The task is to find which of 14 crystals that contain niobium has a density of 7.237 g/cm³, within 0.200 g/cm³. The density is calculated for one candidate at a time, with PBEsol in VASP. The following list gives the known mean atomic mass for all candidates.

| candidate | structure | mean atomic mass (u) |
|---|---|---|
| Nb2O5 | Cmmm | 38.0 |
| Nb3Ag4 | I4/mmm | 101.5 |
| Nb2PtRu | P4/mmm | 120.5 |
| TiNb2CN2 | P-6m2 | 45.6 |
| Ba2NbVO6 | P4/mmm | 51.5 |
| KNb2BiO6 | I-42m | 53.0 |
| NbRuSi2 | I-4m2 | 62.5 |
| HfNbV2O8 | P2 | 41.8 |
| TaNbCN | P-6 | 75.0 |
| TaNb3O8 | Cmmm | 49.0 |
| TaNbP2 | C2 | 84.0 |
| KLiTaNbO6 | F-43m | 41.6 |
| NbW3Si8 | Cmmm | 72.4 |
| NbSi2C3 | I-4m2 | 30.9 |

Since earlier results for crystals that contain niobium show that a higher mean atomic mass mostly comes with a higher density, we choose the next candidate with this in mind.

The first candidate is NbW3Si8, whose density comes out at 8.833 g/cm³. The result is too high, so we pick Ba2NbVO6, which has a lower mean atomic mass of 51.5 u. Its calculation gives 6.592 g/cm³. A linear estimate based on the last two results gives a mean atomic mass of about 57.5 u, and KNb2BiO6, with 53.0 u, is closest among the remaining candidates. Its result is 6.877 g/cm³. The result is too low, so we pick NbRuSi2, which has a higher mean atomic mass of 62.5 u. Its calculation gives 7.403 g/cm³. The search is thus finished after four runs, since this crystal is the one we set out to find.